At which biaxial strain in the (10-10) plane does the density of InAs (wurtzite) reach 5.515 g/cm³, within 0.008 g/cm³? This is answered here by calculations with SCAN+rVV10 in VASP. For reference, the available settings are -0.8, 0, +0.8 and +1.6 %, and no others.

The search starts at 0 %, with a result of 5.630 g/cm³. A value that is too high calls for a change of setting, and stretching a crystal usually lowers its density. The next choice is +0.8 %, with a result of 5.557 g/cm³. A straight line through the last two runs reaches the target at about +1.26 %. The nearest available setting is +1.6 %, which gives 5.512 g/cm³. That is close enough to the target of 5.515 g/cm³, and the search stops here.